Identifying a crystal with a required effective hole mass among crystals of space group R3m

The aim of this search is to identify, among 9 crystals of space group R3m, one whose effective hole mass equals 0.391 mₑ to within 0.010 mₑ. Each candidate was calculated individually with VASP at the PBEsol level.

The following table lists, for each candidate, the minimum direct gap established in earlier calculations.

| candidate | minimum direct gap (eV) |
|---|---|
| ScAgSe2 | 1.4 |
| Al7Sb2As5 | 0.6 |
| Al6GaN7 | 3.2 |
| GaIn4P5 | 0.5 |
| Al7Sb6As | 0.4 |
| Zn2HgS3 | 0.7 |
| Al2Ga3As2P3 | 1.2 |
| Mg3CdSe3S | 2.0 |
| Al2Ga5As6P | 0.8 |

For crystals of space group R3m, earlier calculations indicate that the effective hole mass is mostly larger where the minimum direct gap is larger. This relation informed the order in which candidates were examined.

The first calculation, for GaIn4P5, yields an effective hole mass of 0.128 mₑ. The value lies below the target. The next candidate, Mg3CdSe3S, has a larger minimum direct gap of 2.0 eV and yields 0.467 mₑ. The last two results, connected by a straight line, point to a minimum direct gap of around 1.7 eV. Of those remaining, ScAgSe2 lies nearest at 1.4 eV and yields 0.295 mₑ. The search ended without success. Judging from the values already computed and from the rule by which candidates were chosen, a suitable crystal would have its minimum direct gap in the range 1.4 eV to 2.0 eV. No remaining candidate meets this condition. Of those calculated, Mg3CdSe3S came closest, at 0.467 mₑ.